Which of 10 crystals that contain oxygen has a bulk modulus of 58.11 GPa, within 1.00 GPa? We calculate the bulk modulus for one candidate at a time, with MACE-MPA-0 in MACE.

Earlier calculations give the following volume per atom for the candidates:

```json
[
  {"candidate": "Mg4HfSiO8", "structure": "C2/m", "volume per atom (Å³)": 11.03},
  {"candidate": "HfTiNb2O8", "structure": "Pmmm", "volume per atom (Å³)": 12.07},
  {"candidate": "Ba3HfPb2O9", "structure": "P4/mmm", "volume per atom (Å³)": 15.88},
  {"candidate": "LaTaO4", "structure": "P2/c", "volume per atom (Å³)": 14.07},
  {"candidate": "NaLiHf4Bi2O12", "structure": "Pm", "volume per atom (Å³)": 13.20},
  {"candidate": "Mg3CdO4", "structure": "C2/m", "volume per atom (Å³)": 10.68},
  {"candidate": "Y2O3", "structure": "P2_1/m", "volume per atom (Å³)": 14.08},
  {"candidate": "In3Cu5O4", "structure": "C2/m", "volume per atom (Å³)": 16.74},
  {"candidate": "SrAl2SnO6", "structure": "R3", "volume per atom (Å³)": 11.13},
  {"candidate": "ScInCu2O4", "structure": "P2/m", "volume per atom (Å³)": 13.77}
]
```

In earlier results for crystals that contain oxygen, the bulk modulus is mostly lower where the volume per atom is larger. This is used to pick candidates. NaLiHf4Bi2O12 comes first and gives 137.68 GPa. The result is above the target, so the next candidate has a larger volume per atom. In3Cu5O4, at 16.74 Å³, gives 57.69 GPa. This crystal fits the target within tolerance, so the search stops here.